This entry determines, by PBEsol calculations in the unnamed code, the thickness of a film with (010) faces at which MgHgS2 (Cm) attains a minimum direct gap of 1.889 eV within 0.020 eV. I can only run calculations at the following settings: 4.1, 6.2, 8.2 and 10.3 Å.

A first calculation at 8.2 Å yields 1.799 eV. The value is below the target. A single run does not tell me the direction, so I try 6.2 Å next and get 1.879 eV. This is within the tolerance, so I stop here.